We have 12 crystals that contain silver and want one with a density of 5.64 g/cm³, give or take 0.20 g/cm³. The density is calculated with r2SCAN, using VASP 6.6.1, for one crystal at a time. The table below lists the mean atomic mass of each candidate, which is already known.

```
candidate                 mean atomic mass (u)
Al2AgAsSe2 (I-4m2)                          66
Ag2Sn3 (P-3m1)                             114
InAgSe2 (Amm2)                              95
Cu3AgO2 (Cmce)                              55
AgWO3 (cubic perovskite)                    68
Mg2AlAgS4 (Ama2)                            39
Al5Cu4Ag (C2/m)                             50
InAgSe2 (I4_1/amd)                          95
Ag2HgSiSe3O (Cm)                            87
Cu2AgPt (Pmm2)                             108
Cs2InAgCl4F2 (I4/mmm)                       67
InAg6Sn (Pmm2)                             110
```

The search is guided by a trend seen in earlier results for crystals that contain silver, where a higher mean atomic mass mostly goes with a higher density.

We begin with AgWO3, which gives 9.51 g/cm³. Too high. We therefore choose Mg2AlAgS4, with a lower mean atomic mass of 39 u, and obtain 2.95 g/cm³. From the last two results, a straight line suggests a mean atomic mass of roughly 51 u. Among the candidates still open, Al5Cu4Ag is closest with 50 u. It gives 5.71 g/cm³. With 5.71 g/cm³, Al5Cu4Ag is within range of 5.64 g/cm³. The search took three runs.